Among 11 crystals of space group R3m, which one has a mean nearest-neighbour distance of 1.8214 Å, to within 0.0400 Å? Each candidate is calculated in turn with PET-MAD-S 1.6, using UPET. For every candidate, the mean atomic mass is already known and is given in the following table.

```
candidate,mean atomic mass (u)
Zn2TeSe,84.3
Ti3V2CN4,31.4
Cs2SnI3Br3,111.7
AlInBi2,139.9
Al5Sb3P2,56.2
Al3GaIn4Sb4As4,87.3
VAlGe2,55.8
Si9Pb,46.0
GaIn3Sb4,112.7
Tl3SbTe3,159.7
ZrSi2N4,29.1
```

In earlier results for crystals of space group R3m, crystals with a higher mean atomic mass have usually had a larger mean nearest-neighbour distance. The search makes use of this trend.

We start with Tl3SbTe3. Its mean nearest-neighbour distance is calculated to be 3.0522 Å. Too high. A lower mean atomic mass should help, so ZrSi2N4 is next, with a mean atomic mass of 29.1 u. It gives 1.8462 Å. That is within the tolerance, so the search ends here after two runs.